At which biaxial strain in the (001) plane does the mean nearest-neighbour distance of Co2NiSi6 (I4/mmm) hit 2.287 Å, within 0.002 Å? We find out by running r2SCAN calculations in the unnamed plane-wave code. Keep in mind that the calculations can only be done at -2.4, -1.2, 0, +1.2 and +2.4 %.

First up is 0 %, giving 2.293 Å. So far the result is too high. We know that stretching a crystal usually moves its atoms apart, so that points to -2.4 % as the next setting. It gives 2.279 Å. A straight line through the last two runs reaches the target at about -1.0 %. The nearest available setting is -1.2 %, which gives 2.286 Å. Good enough: it is inside the tolerance band around 2.287 Å, so no further runs are needed.